### A crystal with a chosen electron affinity among films with (11-20) faces

Which of these 10 films with (11-20) faces comes to an electron affinity of 1.7 eV, within 0.1 eV? Each is calculated in turn with PBE0@PBE using GPAW. Each crystal structure had been relaxed with PBEsol beforehand.

The candidates and their band gaps, as found in earlier calculations, are these:

```
candidate,crystal structure,film,band gap (eV)
Al2GaAs3(11-20),P3m1,4.0 Å,3.16
ZrSiC2(11-20),P3m1,6.6 Å,1.54
CsK3Tl2Br6(11-20),–,"7 Å, Tl at the surface",5.10
Ga3AlN4(11-20),P3m1,7.9 Å,3.93
NaNbO3(11-20),R3c,11.0 Å,5.11
BaAg2S2(11-20),P-3m1,4.3 Å,3.04
CaLiAlF6(11-20),P312,7.5 Å,9.19
MgZnSe2(11-20),R3m,8.2 Å,3.98
Cd2TeSe(11-20),P3m1,6.7 Å,3.14
Al2AsP(11-20),R3m,5.9 Å,1.60
```

Previous work on films with (11-20) faces shows that their band gaps and electron affinities mostly move in opposite directions, which guides the selection. First comes Al2GaAs3(11-20), whose electron affinity is 3.1 eV. The last value is too high. A larger band gap points to CsK3Tl2Br6(11-20), at 5.10 eV, which gives 1.7 eV. This result lies within the tolerance, which identifies the crystal being searched for.